The target is a mean nearest-neighbour distance of 2.591 Å for AlPt (P4/mmm), with a tolerance of 0.001 Å. Runs with PBEsol in VASP 6.6.1 are made at different values of the thickness of a film with (110) faces until it is met. The accessible settings are limited to 4.5, 9, 13.5 and 18.1 Å.

A first run at 18.1 Å gives 2.623 Å.

The opening run, at an outermost setting, returned a value above the target. All remaining candidates lie on one side of it. The search continues with 9 Å, which gives 2.591 Å.

This meets the target of 2.591 Å within the tolerance. Two runs were needed in total.